### Identifying a crystal of suitable longitudinal speed of sound among crystals of four elements

To find a longitudinal speed of sound of 6.823 km/s within 0.200 km/s among 13 crystals of four elements, the candidates are calculated one by one with HSE06 in the unnamed code. Earlier calculations provide the mean nearest-neighbour distance for all candidates. These values are collected below.

```
candidate              mean nearest-neighbour distance (Å)
AlGaAu2O4 (R-3m)                                    1.9931
Ba2AgSbO6 (I4/m)                                    2.1412
SrMnWO6 (P312)                                      1.9636
Ba2AlRuO6 (Fm-3m)                                   2.1292
Ti3GeN4O2 (P1)                                      1.8115
Zn2CdCo6Si3 (Cmmm)                                  2.3698
ZnCdSn2O6 (R3)                                      2.0552
Ga2CuAgSe4 (I-4)                                    2.4566
HfTi3CN3 (Pm-3m)                                    2.1622
Ca2AlRuO6 (Fm-3m)                                   2.0340
ZnSiSbAs (I2_12_12_1)                               2.4674
InSb2BrO4 (P4/mmm)                                  2.3170
SrCuAgGe2 (I-4m2)                                   2.6963
```

Among crystals of four elements, a larger mean nearest-neighbour distance mostly goes with a smaller value of longitudinal speed of sound, according to earlier results. The search makes use of this.

Starting with SrCuAgGe2, the longitudinal speed of sound is found to be 4.293 km/s. To raise the value, the next candidate is InSb2BrO4, with a smaller mean nearest-neighbour distance of 2.3170 Å. Its result is 4.548 km/s. This result is too low, so the next candidate has a smaller mean nearest-neighbour distance: SrMnWO6, with 1.9636 Å. It gives 5.503 km/s. Too low a value calls for a smaller mean nearest-neighbour distance, so Ti3GeN4O2 (1.8115 Å) follows. It gives 6.890 km/s. With this result the search for a crystal matching 6.823 km/s is complete.